Tuning the mean nearest-neighbour distance of NbN (WC type) through the biaxial strain in the (0001) plane

Calculations with GPAW, using PBEsol, are employed to determine the biaxial strain in the (0001) plane at which the mean nearest-neighbour distance of NbN (WC type) equals 2.1717 Å to within 0.0020 Å. Calculations are, however, available only at -4.5, -3, -1.5 and 0 %, so the answer must be drawn from these settings alone.

The calculation at -3 % returns 2.1845 Å. It is known that stretching a crystal usually moves its atoms apart. As the result obtained so far is too high, the search moves accordingly to -4.5 %, where the value is 2.1723 Å. This agrees with the target of 2.1717 Å to within the tolerance, and the search ends after two runs.